Screening crystals of space group R3m by maximum zone-centre phonon frequency without LO shift

Using PBEsol in VASP 6.6.1, we calculate the maximum zone-centre phonon frequency without LO shift of 10 crystals of space group R3m one at a time until one lies within 10.0 cm⁻¹ of 651.1 cm⁻¹. Earlier calculations give the bulk modulus for every candidate. These values are collected in the following table.

<table>
<tr><th>candidate</th><th>bulk modulus (GPa)</th></tr>
<tr><td>Y2ScAlN4</td><td>191.89</td></tr>
<tr><td>YScAl2N4</td><td>212.08</td></tr>
<tr><td>MgZnS2</td><td>67.09</td></tr>
<tr><td>ScAlIn2N4</td><td>203.87</td></tr>
<tr><td>AlIn4As5</td><td>58.32</td></tr>
<tr><td>In5Sb3P2</td><td>49.09</td></tr>
<tr><td>Al3In2As5</td><td>64.78</td></tr>
<tr><td>GaInP2</td><td>73.31</td></tr>
<tr><td>AlGa3P3N</td><td>100.03</td></tr>
<tr><td>Li2Ag2BrCl3</td><td>40.21</td></tr>
</table>

For crystals of space group R3m, earlier results link a higher bulk modulus to a higher maximum zone-centre phonon frequency without LO shift in most cases. The choice of candidates follows this rule.

Starting with GaInP2, we get 351.6 cm⁻¹.

The result falls short of the target. We pick a crystal with a higher bulk modulus, ScAlIn2N4 at 203.87 GPa, and obtain 647.6 cm⁻¹.

With this result the target of 651.1 cm⁻¹ is met, and the search among the crystals is complete.